Strain along [001] under uniaxial stress as a handle on the transverse strain of TaAl2Pt (Pmc2_1)

The goal is to find the strain along [001] under uniaxial stress at which the transverse strain for TaAl2Pt (Pmc2_1) comes to -0.45 %, within 0.06 %. I ran PBEsol calculations in VASP 6.6.1 at several settings. For reference, the setup only allows runs at -2, -1, +1 and +2 %.

I started at -2 % and got 0.72 %.

The current value is too high, and a crystal that is stretched in one direction usually shrinks across it. That makes +1 % the sensible next step. It gave -0.33 %.

That was a step in the right direction but too small. At +2 %, further on, the result is -0.64 %.

So the search ends without a match. The results for +1 % and +2 % bracket -0.45 %, but both are outside the tolerance. The nearest is +1 % at -0.33 %, and a linear interpolation suggests the target would be reached at about +1.4 %.